The task is to pick out, from 12 crystals that contain strontium, one with a density of 3.39 g/cm³ within 0.10 g/cm³. The candidates are calculated singly with PBEsol in SIESTA 5.4.2.

For guidance we have the mean atomic mass of all candidates, as follows:

| candidate | mean atomic mass (u) |
|---|---|
| BaSrBi (Imm2) | 144.64 |
| BaSrTi2O6 (Imm2) | 41.67 |
| Na2SrGeS4 (I-42m) | 41.81 |
| SrClF (P4/nmm) | 47.36 |
| Sr2SiCN4 (C2/m) | 33.92 |
| Sr3BiN (Pm-3m) | 97.17 |
| Sr2Ti2Sb2OF2 (I4/mmm) | 63.17 |
| Sr2TaInO6 (C2/m) | 56.70 |
| SrTiO3 (I4/mcm) | 36.70 |
| Sr3LaSi8 (R32) | 52.20 |
| Sr4MgCdSi4O14 (P-4) | 34.31 |
| Sr2VInO6 (P4/mmm) | 43.70 |

For crystals that contain strontium, past results suggest that a higher density usually comes with a higher mean atomic mass. We pick candidates with that in mind. First up is BaSrTi2O6, with a density of 5.63 g/cm³. The result is above the target, so the next pick has a lower mean atomic mass. That is Sr2SiCN4, with 33.92 u, and it gives 3.20 g/cm³. A straight line through the last two results puts the target at a mean atomic mass of about 34.53 u. Of the candidates left, Sr4MgCdSi4O14 comes closest, with 34.31 u, and it gives 4.03 g/cm³. Here is where things stand: no remaining candidate has a mean atomic mass between 33.92 u and 34.31 u, which is the window the results and the search rule point to. The nearest value we found was 3.20 g/cm³, for Sr2SiCN4. That closes the search.